Calculations with MACE-MPA-0+D3(BJ) in MACE are used to find the strain along [001] under uniaxial stress that gives ZnCdHg2Te4 (Pmm2) a mean nearest-neighbour distance of 2.7453 Å, with a tolerance of 0.0004 Å. Runs are available at -2.4, -1.2, 0, +1.2 and +2.4 % and at no intermediate or further settings.

The first run, at +2.4 %, gives 2.7475 Å. It is known that stretching a crystal usually moves its atoms apart. With the current value too high, this points to 0 % as the next setting. The run gave 2.7430 Å.

From the last two runs, a linear estimate gives roughly +1.2 %. The next run is therefore at +1.2 %, the nearest possible setting, and gives 2.7454 Å. Since this is close enough to 2.7453 Å, the search is complete.